**Screening crystals that contain gallium for shear modulus**

The search looks among 10 crystals that contain gallium for one with a shear modulus of 63 GPa, within 2 GPa. Candidates are calculated one by one with PBEsol in VASP.

The table lists the formation energy of each candidate from earlier calculations.

```
candidate    structure  formation energy (eV/atom)
Al2Ga2Sb3P       P-4m2                      -0.133
AlGaIn2N4        P-42m                      -0.489
AlGa2InP4        P-4m2                      -0.379
GaInO3             R-3                      -1.790
Al5GaN6             Pm                      -1.350
Ga4B2Sb3As3       P3m1                       0.202
AlGaIn2Sb4        P3m1                      -0.064
LiGaPb2O6        P-31m                      -1.196
Al2GaIn3P6        P3m1                      -0.329
Rb2GaInSe4       I-42m                      -0.898
```

Earlier data on crystals that contain gallium show that the shear modulus is mostly lower where the formation energy is higher. This holds for crystals that contain gallium and directs the search. For Rb2GaInSe4, the first candidate, the shear modulus comes out as 13 GPa. With the value too low, the next candidate is GaInO3, with a lower formation energy (-1.790 eV/atom). It yields 75 GPa. With the value too high, the next candidate is Al5GaN6, with a higher formation energy (-1.350 eV/atom). It yields 117 GPa. The result for Al5GaN6 moved away from the target, against the rule of thumb. So the formation energy is not all that counts, and the search goes on. With the value too high, the next candidate is LiGaPb2O6, with a higher formation energy (-1.196 eV/atom). It yields 62 GPa. This crystal satisfies the target, and no further candidates are needed.